The task is to find, among 17 elemental crystals, one with a product of resistivity and mean free path of 6.15 ×10⁻¹⁶ Ω m², give or take 0.20 ×10⁻¹⁶ Ω m². Candidates are calculated one by one with LDA in SIESTA 5.4.2.

Earlier calculations already give the Fermi velocity of each candidate, as the table below shows.

| candidate | structure | mean Fermi velocity (×10⁵ m/s) |
|---|---|---|
| Tl | hcp | 12.023 |
| Si | I4_1/amd | 12.572 |
| Rh | fcc | 6.347 |
| Cu | fcc | 11.486 |
| Au | fcc | 13.864 |
| Tl | bcc | 13.402 |
| Pd | fcc | 3.036 |
| Sn | I4_1/amd | 13.065 |
| Ti | fcc | 3.780 |
| Nb | bcc | 5.873 |
| Ag | fcc | 14.724 |
| Zr | fcc | 5.288 |
| Al | I4_1/amd | 13.833 |
| Cr | bcc | 5.608 |
| Mo | bcc | 8.072 |
| Bi | bcc | 14.048 |
| Ag | hcp | 13.684 |

For elemental crystals, past results indicate that the Fermi velocity and the product of resistivity and mean free path tend to rise together. A higher Fermi velocity therefore points to a larger product of resistivity and mean free path, which informs the next choice.

We start with Zr, which gives 5.55 ×10⁻¹⁶ Ω m². To bring the value up, the next choice has a higher Fermi velocity: Nb, at 5.873 ×10⁵ m/s, giving 3.77 ×10⁻¹⁶ Ω m². Contrary to the rule of thumb, Nb takes us further from the target, a reminder that the Fermi velocity is not the whole story. We carry on. Since the value is below the target, a crystal with a higher Fermi velocity comes next. Cu, whose Fermi velocity is 11.486 ×10⁵ m/s, yields 6.35 ×10⁻¹⁶ Ω m². With that result, the search has found its crystal, after three runs.